The goal is a minimum optical phonon frequency of 230 cm⁻¹, within 3 cm⁻¹. The candidates are 15 crystals with the half-Heusler structure. We compute them one by one using LDA in Quantum ESPRESSO 7.5. First, the known values. Earlier calculations give each candidate's volume per atom, as listed here.

```
candidate  volume per atom (Å³)
ScNiSb                     17.7
AlCuIr                     14.5
AlCuRu                     14.3
RuWSi                      15.7
NbRuSb                     18.8
VRuSi                      14.8
SrMgGe                     27.1
RuMoSi                     15.6
HfPdSn                     20.2
BaHF                       18.9
PtIrSi                     14.5
HfNiSn                     17.9
HfPtSn                     20.5
PdPtSi                     14.8
NbCoSb                     16.8
```

Here is a rule of thumb for crystals with the half-Heusler structure. When the volume per atom is larger, the minimum optical phonon frequency is mostly lower. Earlier results support this, and we use it to choose.

The search begins with PtIrSi. Its minimum optical phonon frequency is 191 cm⁻¹. The result is too low, so the next volume per atom should be smaller. AlCuRu has 14.3 Å³. It gives 229 cm⁻¹. So AlCuRu is the answer. Its value of 229 cm⁻¹ lies within the tolerance.